## Finding the biaxial strain in the (001) plane that gives MnC2O6 (P2_1/c) a chosen in-plane stress

At which biaxial strain in the (001) plane does the in-plane stress of MnC2O6 (P2_1/c) reach -0.48 GPa, to within 0.04 GPa? Calculations with r2SCAN+D3(BJ) in VASP are used to find out. Only the settings -2.4, -1.2, +1.2 and +2.4 % are available for calculation.

A first calculation at -1.2 % yields -0.23 GPa.

The value so far is too high. Since more stretching needs more tensile stress, the next setting to try is -2.4 %, which gives -0.49 GPa.

Since this is close enough to -0.48 GPa, the search ends at this point.